## Mean nearest-neighbour distance of MoTeS (single layer) as a function of biaxial strain in its plane

We look for the biaxial strain in its plane that brings the mean nearest-neighbour distance of MoTeS (single layer) to 2.5222 Å (tolerance 0.0010 Å), calculating with PBE in VASP. Runs are only possible at the settings -2, -1, 0, +1 and +2 %.

The first run, at 0 %, gives 2.5322 Å. So far the result is too high. It is known that stretching a crystal usually moves its atoms apart, so -1 % is the next setting to try. It gives 2.5252 Å. The last step went the right way but not far enough, so the next run is at -2 %. It gives 2.5185 Å. The closest result is 2.5252 Å for -1 %, which is still outside the tolerance. Its neighbour setting gives a result on the other side of 2.5222 Å, so the target lies between -2 % and -1 %. A straight line through both results crosses the target at about -1.4 %.